The task is to identify which of 14 crystals that contain cadmium reaches a maximum zone-centre phonon frequency without LO shift of 529 cm⁻¹ within 20 cm⁻¹. Calculations with PET-OMAD-S in UPET treat one candidate at a time. The mean nearest-neighbour distance of the candidates, as obtained in earlier calculations, is summarised in the following table.

```
candidate        structure  mean nearest-neighbour distance (Å)
Cd3Hg3SeS5            P3m1                                 2.54
CdPb2S3              P-3m1                                 2.83
ZrCd3               I4/mmm                                 3.00
Be3CdSe3S              R3m                                 2.24
Ga2Cd3Pt3             Pmm2                                 2.74
Mg3CdTe2Se2             Pm                                 2.63
Cd4Si2GeSnN8            P1                                 1.91
CdHg4Te4Se             R3m                                 2.77
Ca2CdSnS4           P4/mmm                                 2.80
YCdPb         half-Heusler                                 3.01
Mg3Cd3Se5S            P3m1                                 2.56
CdSnTeSe            P4/mmm                                 2.92
GaCdPd10As2           Pmmm                                 2.55
CdHg3Te2Se2             Pm                                 2.69
```

For crystals that contain cadmium, earlier results indicate that the mean nearest-neighbour distance and the maximum zone-centre phonon frequency without LO shift mostly move in opposite directions: a larger mean nearest-neighbour distance tends to accompany a smaller value of maximum zone-centre phonon frequency without LO shift. The choice of candidates follows this.

The calculation for Mg3Cd3Se5S, taken first, yields 348 cm⁻¹. Too low a value calls for a smaller mean nearest-neighbour distance, so Be3CdSe3S (2.24 Å) follows. It gives 531 cm⁻¹. This crystal fulfils the condition, which concludes the search.